The task is to find, among 9 crystals of space group R3m, one with a minimum direct gap of 4.37 eV (within 0.10 eV). Candidates are calculated one by one using PBE in Quantum ESPRESSO 7.5.

From earlier calculations, we already know the formation energy of every candidate. The table lists them.

| candidate | formation energy (eV/atom) |
|---|---|
| ScAlO3 | -3.2229 |
| CdZnS2 | -0.6979 |
| MgZn7O8 | -1.5593 |
| Al4InSb5 | -0.1470 |
| Mg3ZnTe3Se | -0.8397 |
| HgPb3Te4 | -0.2124 |
| Sc4CdAs4S | -0.8520 |
| NaLiICl | -1.5433 |
| AgBS2 | 0.0389 |

For crystals of space group R3m, the formation energy and the minimum direct gap have mostly moved in opposite directions in earlier results. So we pick candidates with that in mind.

1. First up is Sc4CdAs4S, with a minimum direct gap of 1.41 eV.
2. The value falls short, so we pick ScAlO3, with a lower formation energy of -3.2229 eV/atom. Its result is 4.39 eV.

That matches 4.37 eV within the tolerance, so this is our crystal.